The task: find, among 11 crystals of space group C2/m, a crystal whose density of states near the Fermi level comes within 0.020 states/eV per atom of 0.094 states/eV per atom. GPAW computes one candidate after the other with LDA. All calculations start from crystal structures that rev-vdW-DF2 has already relaxed.

The search can draw on the mean atomic mass, known for all candidates and listed below.

```
candidate	mean atomic mass (u)
CoAuAs4	92.60
MoSn2Se6	89.69
B2SbN	39.35
CoAuSn4	121.79
AlBSb2	70.33
AlBAs2	46.91
SiSeBr2	66.72
CrPTe3	93.15
MnPSe3	64.56
MoSn2Te6	122.11
Ba2Ge2Se3S3	75.30
```

In earlier results for crystals of space group C2/m, candidates whose mean atomic mass is higher mostly have a density of states near the Fermi level that is higher. This guides which one the search tries. The search starts with MoSn2Se6. Its density of states near the Fermi level is 0.619 states/eV per atom. Since the value lies above the target, we choose B2SbN for its lower mean atomic mass, 39.35 u. Its result is 0.103 states/eV per atom. This crystal fits the target, and the search finishes after two runs.